### Search for a given formation energy among crystals that contain hafnium

The search looked for a formation energy of -0.52 eV/atom, within 0.10 eV/atom, among 12 crystals that contain hafnium. Each candidate was calculated in turn in CP2K at the PBE level.

The mean nearest-neighbour distance of each candidate, known from earlier calculations, was as follows.

```
candidate,mean nearest-neighbour distance (Å)
Zr2HfAl (Heusler),3.0021
Hf5P2CN2 (Cm),2.2755
HfSiC2 (R3m),1.9739
ZrHf3Nb2C3N3 (Pm),2.2356
Hf4AlN3 (P6_3/mmc),2.3257
Hf2CoNi2Si4 (Imm2),2.4019
HfC (NiAs type),2.3571
HfCo3Ir3As4 (Amm2),2.4119
HfTi2NbO8 (Cm),1.9142
ZrHfTiCN2 (Amm2),2.2248
LaHfTaO6 (P312),2.0548
HfTi2N3 (Immm),2.1518
```

The search was guided by a trend seen earlier for crystals that contain hafnium: where the mean nearest-neighbour distance was larger, the formation energy was mostly higher as well.

For the first candidate, Hf2CoNi2Si4, the result was -0.31 eV/atom.

Too high. The search moved to a smaller mean nearest-neighbour distance and chose HfC, at 2.3571 Å, which gave -0.53 eV/atom.

With this result the crystal sought was found, and no further candidates were calculated.